We determine, with r2SCAN calculations in VASP 6.6.1, the biaxial strain in the (010) plane that brings the volume per atom of AlIn3N4 (Cm) to 13.962 Å³ within 0.020 Å³. The available settings are limited to -2.25, -1.5, -0.75 and 0 %.

The search begins at -0.75 %, with a result of 14.081 Å³. It is known that stretching a crystal usually gives it more volume. With the value so far too high, the search moves to -2.25 %, which yields 13.854 Å³. Drawing a straight line through the last two results gives about -1.54 % for the target. We use -1.5 %, the nearest available setting, and obtain 13.964 Å³. At -1.5 % the value is 13.964 Å³, which meets the target of 13.962 Å³. The search took three runs.